Setting the band gap of Mo4Se7S (P3m1) through the biaxial strain in the (0001) plane

Using LDA in CP2K 2026.2, I looked for the biaxial strain in the (0001) plane that brings the band gap of Mo4Se7S (P3m1) to 0.572 eV, to within 0.005 eV. The crystal structures were relaxed beforehand with a different method, PBE+D3(BJ). I should say that runs are possible at -3.6, -2.4, -1.2 and 0 % and at nothing in between.

Starting at 0 %, the result was 0.533 eV. Next comes -1.2 %, with a result of 0.569 eV. The reason for this choice is that the first run, at an end of the available settings, gave a value that was too low, which leaves only one side open. That meets the target within the tolerance, so there was no need to go further. In all, the search used two runs.